Calculations with HSE06@PBE in GPAW 26.7.0 determine the biaxial strain in its plane at which the band gap of ZnO (single layer) comes to 2.413 eV, within 0.007 eV. All calculations use structures relaxed earlier with PBEsol. Runs can be performed at 0, +0.75, +1.5 and +3 % and at no other setting.

The first run, at 0 %, gives 2.472 eV.
With the first run at an extreme setting giving too high a value, the search can continue on one side only. It continues with +1.5 %, which gives 2.413 eV.
The target 2.413 eV is met within the tolerance, which ends the search after two runs.